Which of 13 crystals of four elements has a volume per atom of 12.3 Å³, within 0.4 Å³? You calculate the volume per atom for one candidate at a time with PBE+U in VASP 6.6.1. Here is the known mean atomic mass of each candidate.

| candidate | structure | mean atomic mass (u) |
|---|---|---|
| NaMnFeO4 | Imma | 28 |
| ScCoBO4 | Pmc2_1 | 26 |
| Sr2Fe2Ni5F18 | P-1 | 34 |
| VMnAuF6 | P4_2nm | 46 |
| Sr4MnOsO8 | Cmmm | 52 |
| EuIn2Ir4Ge4 | I-42m | 131 |
| CaLaNi2O5 | P4/mmm | 42 |
| V3NiO6F2 | Amm2 | 29 |
| EuDyCuS3 | Pnma | 79 |
| MnGaTl2F7 | Imma | 61 |
| Ca2ZrVO6 | P-1 | 32 |
| LaGdHg4Rh2 | Cmcm | 163 |
| K2NaCoF6 | I4/mmm | 27 |

We pick candidates with a simple rule that holds for crystals of four elements: a higher mean atomic mass usually comes with a larger volume per atom.

For NaMnFeO4, the first candidate, you obtain 11.6 Å³. Too low, so you choose Ca2ZrVO6, whose mean atomic mass is higher at 32 u. The calculation gives 12.3 Å³. That matches the target of 12.3 Å³, and the search ends after two runs.